Finding the pressure that sets the density of TiIr3O8 (C2/m)

Goal: find the pressure that gives TiIr3O8 (C2/m) a density of 9.98 g/cm³, to within 0.02 g/cm³. Each run is a PBEsol calculation in GPAW 26.7.0. The search is limited to 0, 2.5, 5 and 10 GPa. Runs at other settings are not possible.

The first run, at 0 GPa, gives 9.90 g/cm³. The value so far is too low. Since pressure raises the density, the next setting is 5 GPa. It gives 10.08 g/cm³. A linear estimate from the last two runs points to about 2.2 GPa. We run the nearest setting, 2.5 GPa, and get 9.99 g/cm³. At 2.5 GPa, the value is 9.99 g/cm³, close enough to 9.98 g/cm³. Total: three runs.